PBE calculations in VASP 6.6.1, one candidate at a time, are used to find which of 10 crystals that contain manganese reaches a formation energy of −0.35 eV/atom within 0.03 eV/atom. For guidance, the mean atomic mass of each candidate is listed:

```
candidate             mean atomic mass (u)
Y2MnFeO6 (P4/mmm)                     38.5
Mn4Cr11Ge5 (R-3m)                     57.7
MnFeCo2Ni2Pt2 (P4mm)                  92.0
SrMnSn2 (I4/mmm)                      95.0
LaMn9P4 (I4/mcm)                      54.1
MnAl10Ni2Mo2 (Cm)                     42.3
Mn3Co3Pt2 (P-4m2)                     91.5
Nd2Mn6Rh6P7 (P-1)                     69.2
Mn3Ni3SbP2 (P-6)                      58.3
MnFeP (Pnma)                          47.3
```

For crystals that contain manganese, earlier results link a higher mean atomic mass mostly to a higher formation energy. This guides the selection. We start with MnFeP, whose formation energy comes out as −0.56 eV/atom. Too low. A higher mean atomic mass is needed, so LaMn9P4 (mean atomic mass 54.1 u) is calculated, giving −0.46 eV/atom. A linear estimate places the target near a mean atomic mass of 61.6 u. The closest remaining candidate, Mn3Ni3SbP2 at 58.3 u, yields −0.36 eV/atom. With this result, the crystal matching −0.35 eV/atom is found.